This page tracks a search for the biaxial strain in the (0001) plane that brings the band gap of AlAgS2 (P6_3/mmc) to 2.21 eV within 0.01 eV, with each run done in the unnamed code at the r2SCAN+D3(BJ) level. These calculations start from structures that had already been relaxed with r2SCAN. Only the settings 0, +1, +2 and +3 % are available for runs, so the search is limited to these.

The first run, at 0 %, gives 2.12 eV. The first run used the setting at the very end of the range, and its result came out too low. That leaves only the settings on one side of it, so the next run used +1 %, which gave 2.19 eV.

That moved in the right direction without reaching the target, so we continue to +2 % and get 2.25 eV. The search ends without a setting that meets the tolerance. The target of 2.21 eV lies between the results for the neighbouring settings +1 % and +2 %, but neither comes close enough. The nearer of the two is +1 %, with 2.19 eV, and a straight line between the two results reaches the target at about +1.3 %.